**Li5BiO (F-43m): adjusting pressure to reach a chosen density**

This section searches for the pressure that brings the density of Li5BiO (F-43m) to 4.4 g/cm³, within 0.1 g/cm³. All runs use r2SCAN+D4 in VASP 6.6.1. Our runs are limited to the settings 0, 2, 4 and 8 GPa.

We begin with a run at 2 GPa, which gives 3.8 g/cm³. So far the result is too low. We know that pressure raises the density. This points to 8 GPa, which yields 4.4 g/cm³. The search stops here, with two runs in total, because this value matches 4.4 g/cm³ closely enough.